Target volume per atom among crystals of space group P4/mmm that contain molybdenum

To identify which of 15 crystals of space group P4/mmm that contain molybdenum has a volume per atom of 16.8 Å³, within 0.2 Å³, candidates are calculated singly with r2SCAN in the unnamed plane-wave code. The mean atomic mass of each candidate is already known and is listed below.

<table>
<tr><th>candidate</th><th>mean atomic mass (u)</th></tr>
<tr><td>Ti2NiMo</td><td>62.6</td></tr>
<tr><td>HfMoSi4</td><td>64.5</td></tr>
<tr><td>TaMo7</td><td>106.6</td></tr>
<tr><td>TaMo</td><td>138.4</td></tr>
<tr><td>Rh2WMo</td><td>121.4</td></tr>
<tr><td>V3Mo</td><td>62.2</td></tr>
<tr><td>NbMoSi4</td><td>50.2</td></tr>
<tr><td>VMo7</td><td>90.3</td></tr>
<tr><td>AlMo3</td><td>78.7</td></tr>
<tr><td>AlRh2Mo</td><td>82.2</td></tr>
<tr><td>TiAlMo2</td><td>66.7</td></tr>
<tr><td>ZrNbMo2N4</td><td>54.0</td></tr>
<tr><td>TiMoN2</td><td>43.0</td></tr>
<tr><td>MoTe3O12</td><td>41.9</td></tr>
<tr><td>AlCo2Mo</td><td>60.2</td></tr>
</table>

Earlier results for crystals of space group P4/mmm that contain molybdenum show that a higher mean atomic mass mostly comes with a larger volume per atom. This trend guides the choice of candidates.

For Ti2NiMo, the first candidate, the volume per atom comes out as 14.6 Å³. The result is too low. The next candidate, VMo7, has a higher mean atomic mass (90.3 u) and gives 15.3 Å³. Since the value falls short of the target, a crystal with a higher mean atomic mass is chosen next. This is TaMo7, at 106.6 u, which gives 15.9 Å³. A linear estimate based on the last two results points to a mean atomic mass of about 131.1 u, and TaMo, the nearest remaining candidate at 138.4 u, yields 16.7 Å³. The result agrees with the target of 16.8 Å³ within the tolerance. The search ends with this crystal.